Which pressure gives TiIr (CsCl type) an extinction coefficient at 193 nm of 2.59, within 0.01? Runs with v2-sregTM in VASP 6.6.1 are carried out until this is settled. Structural relaxation was carried out beforehand, with r2SCAN. Runs are available at 0, 4, 8 and 12 GPa and at no other settings.

Starting at 8 GPa, the value comes out as 2.61. The value is above the target, and one run alone does not indicate the direction of change. A second run at 0 GPa gives 2.53. Since the results at 0 GPa and 8 GPa enclose the target, 4 GPa is chosen next. The value there is 2.59. This agrees with the target of 2.59 within the tolerance, which concludes the search after three runs.

A complete list of the runs, given in the order in which they were performed, appears in the table below.

```
pressure (GPa)  extinction coefficient at 193 nm
8                                           2.61
0                                           2.53
4                                           2.59
```